**Finding the thickness of a film with (010) faces that gives Al2GaN3 (Imm2) the minimum direct gap we want**

For Al2GaN3 (Imm2), we look for the thickness of a film with (010) faces that brings the minimum direct gap to 2.652 eV, within 0.020 eV. Each run uses PBE+D3(BJ) in CP2K. The runs are limited to 4.7, 9.4, 14.1 and 18.7 Å, and nothing in between.

At 9.4 Å, our first calculation gives 2.515 eV.

That is too low, and one run doesn't tell us which way to go, so we try 18.7 Å next, which gives 2.650 eV. Close enough: the result sits within the tolerance, so the search ends here.